Finding the biaxial strain in the (11-20) plane for a set strain normal to the plane in MgZnCdO3 (P3m1)

Here, LDA calculations in CP2K 2026.2 locate the biaxial strain in the (11-20) plane that gives MgZnCdO3 (P3m1) a strain normal to the plane of 1.061 % to within 0.200 %. Only the settings -2, -1, +1 and +2 % are available for this search.

A first run at +2 % returns −1.680 %.

So far the result is too low, and a crystal that is stretched in a plane usually gets thinner across it. The next run therefore uses −1 % and yields 0.925 %.

The value falls within the tolerance of the target, which ends the search.